## Finding a target volume per atom among crystals of space group R3m

Calculations in VASP with r2SCAN+D3(BJ) give the volume per atom of one candidate at a time. The search covers 14 crystals of space group R3m. The target is 25.920 Å³, within 0.400 Å³.

For every candidate, the mean atomic mass is known in advance:

```
candidate   mean atomic mass (u)
GaSbTeSe2                     95
MoSeS                         69
GaAlAs2                       62
GaInS2                        62
Ge3Sn                         84
AlIn4As3P2                    77
AlGa6As4N3                    56
GaInSe2                       86
Bi4Te3Se3                    146
GaSbTe2Se                    105
AlGa2InAs4                    73
NbTe2                        116
GaInO2                        54
MoSe2                         85
```

For crystals of space group R3m, earlier results help. When the mean atomic mass is higher, the volume per atom is mostly larger as well. The choice follows this trend.

The first candidate is GaInO2. Its volume per atom comes out at 14.664 Å³. That is too low. So a crystal with a higher mean atomic mass comes next: NbTe2, whose mean atomic mass is 116 u. It gives 26.789 Å³. The linear estimate is a mean atomic mass of about 112 u. Nearest among the rest is GaSbTe2Se, with 105 u. Its result is 28.116 Å³. The result for GaSbTe2Se moved away from the target. The rule of thumb failed here. Mean atomic mass is not all that counts. The search goes on. With the last result too high, GaSbTeSe2 is chosen next for its lower mean atomic mass of 95 u. Its calculation gives 26.372 Å³. A straight line through the last two results puts the target at a mean atomic mass of about 92 u. Of those left, GaInSe2 comes nearest, at 86 u. It gives 27.001 Å³. For GaInSe2, the value went the wrong way. So mean atomic mass alone does not decide the result. We continue. AlIn4As3P2 follows, as its mean atomic mass of 77 u is lower and the last result was too high. The result is 25.838 Å³. Close enough. This is the crystal with a result near 25.920 Å³, and no more candidates are needed.